**Target mean nearest-neighbour distance for Mo (bcc): a scan over share of Mo replaced by W**

The target is a mean nearest-neighbour distance of 2.7579 Å for Mo (bcc), with a tolerance of 0.0010 Å. The setting varied is the share of Mo replaced by W. Each run uses SevenNet-0 in SevenNet. Calculations could be carried out at 0, 25, 50, 75 and 100 % and at no other settings.

At 0 %, the calculation yields 2.7430 Å. Since the first setting lies at one end of the range, a result that is too low leaves only one side open. The search moves to 25 %. This run gives 2.7508 Å. A straight line through the last two runs reaches the target at about 48 %. The nearest available setting is 50 %. It gives 2.7533 Å.

Fitting a straight line to the last two runs points to about 96 %. We take 100 % as the nearest option. The result is 2.7627 Å. A linear estimate from the last two points puts the target near 74 %. We run at 75 %, the closest setting available. The result is 2.7580 Å. This value meets the target of 2.7579 Å within the tolerance. The search is complete.

For reference, every run from this screening is given below. The rows follow the order of execution.

| share replaced (%) | mean nearest-neighbour distance (Å) |
|---|---|
| 0 | 2.7430 |
| 25 | 2.7508 |
| 50 | 2.7533 |
| 100 | 2.7627 |
| 75 | 2.7580 |